# Finding the pressure that gives SiGe5N8 (Pm) a chosen minimum direct gap

The question is which pressure gives SiGe5N8 (Pm) a minimum direct gap of 2.714 eV, with a tolerance of 0.040 eV. Runs with PBE in GPAW 26.7.0 settle it. The calculations cover only the settings 0, 5, 10 and 20 GPa.

We begin at 0 GPa and obtain 2.156 eV.

An extreme setting starts the search, and its result falls short of the target. This leaves candidates on one side only. Among them, 10 GPa comes next and gives 2.686 eV. With this value inside the tolerance, the search stops. It takes two runs in all.